## Si (diamond): the share of Si replaced by P required for a given lattice parameter a

Calculations with LDA in SIESTA 5.4.2 were used to find the share of Si replaced by P at which Si (diamond) has a lattice parameter a of 5.427 Å, within 0.001 Å. Runs can only be carried out at the following settings: 0, 1.85, 3.12 and 6.25 %.

First, a run at 6.25 % was made, giving 5.403 Å. Since the first run already used an extreme setting and its value came out too low, the search could only continue in one direction. The next run was made at 1.85 %, which gave 5.420 Å.

By a linear estimate through the last two runs, about 0.0 % would be needed. At 0 %, the nearest setting available, 5.427 Å was obtained. The tolerance is met by this value, so the search was concluded.

All runs described above are listed below in the order in which they were made.

| share replaced (%) | a (Å) |
|---|---|
| 6.25 | 5.403 |
| 1.85 | 5.420 |
| 0 | 5.427 |